Selecting one of the crystals that contain barium by its band gap

The aim is to find, among 15 crystals that contain barium, one whose band gap is 6.02 eV within 0.20 eV. Candidates are done one at a time, with HSE06 in VASP. The geometries come from an earlier relaxation with PBE. Known beforehand is the mean atomic mass of every candidate:

```
candidate      structure  mean atomic mass (u)
BaSrZrHfO6          Pmmm                  59.1
Ba2CaPbO          P4/mmm                 107.6
Ba3WS6             Fm-3m                  78.8
BaSrV2S6           P-6m2                  51.9
Ba2ZrSnO6          Fm-3m                  58.1
Ba3CaNb2O9         P-3m1                  52.1
Ba2BiSbO6            R-3                  70.1
BaSrCa4F12          C2/m                  34.1
BaSrTi2O6             Pm                  41.7
BaSrH4            P4/mmm                  38.2
Ba2SrHf3O9         P-3m1                  69.4
BaCO3                R3m                  39.5
BaYAs             I4/mmm                 100.4
Ba4ZrHf2TiO12       I4mm                  61.9
BaSc2B2O7            R32                  30.1
```

Among crystals that contain barium, those with a higher mean atomic mass mostly have a smaller band gap. Earlier results show this. The search uses it. The search starts with BaSrZrHfO6. The result is 4.90 eV. Since this falls short of the target, the search moves to a lower mean atomic mass. BaSrV2S6 has 51.9 u and gives 0.00 eV. The rule of thumb fails for BaSrV2S6, since the result moved away from the target. More than the mean atomic mass plays a role. The search goes on. BaSrCa4F12 follows, as its mean atomic mass of 34.1 u is lower and the last result was too low. The result is 8.87 eV. By a straight line through the last two results, the target lies near a mean atomic mass of 39.8 u. BaCO3 comes closest among the rest (39.5 u) and gives 6.14 eV. This is the crystal that was sought. The search ends.